Among 12 films that contain gallium, one was sought whose ionisation energy came to 5.35 eV, to within 0.10 eV. The candidates were calculated one by one with PBEsol, using VASP 6.6.1. The table below lists the band gap of the candidates, taken from earlier calculations.

```
candidate         crystal structure    film  band gap (eV)
Sr3GaN3(0001)                P6_3/m   5.4 Å            0.8
Li2Ga2Se3S(010)                  Cm   9.8 Å            1.0
GaIn2BiSb2(010)                Imm2   4.6 Å            0.5
Ga2O3(0001)                    R-3c  11.2 Å            2.8
Al2Ga3As2P3(100)               Imm2   3.9 Å            1.8
AlGaIn2P4(010)                   Cm   6.0 Å            1.1
LiGaO2(100)                  Pna2_1   8.1 Å            2.0
Sc3GaIn2N6(010)                C2/m   9.6 Å            0.7
NbGaO4(001)                    P2/c  12.4 Å            2.6
AlGa4As4P(100)                I-4m2   8.0 Å            1.0
Ga2Se3(010)                      Cc  17.5 Å            1.2
Ga2InP3(110)                 Cmc2_1  11.6 Å            1.5
```

Previous results had indicated that, among films that contain gallium, a larger band gap usually meant a higher ionisation energy, and candidates were chosen with this in view. A first calculation, for Sr3GaN3(0001), gave an ionisation energy of 3.38 eV. As the value was below the target, LiGaO2(100) was calculated next, having a larger band gap, 2.0 eV. It gave 5.75 eV. A straight line through the two most recent results met the target at a band gap of about 1.8 eV. Since Al2Ga3As2P3(100) came nearest with 1.8 eV, it was taken next and gave 5.52 eV. A straight line through the last two results put the target at a band gap of about 1.7 eV. Of the candidates left, Ga2InP3(110) came nearest, at 1.5 eV, and it gave 5.36 eV. This crystal matched the target, and the search was complete after four runs.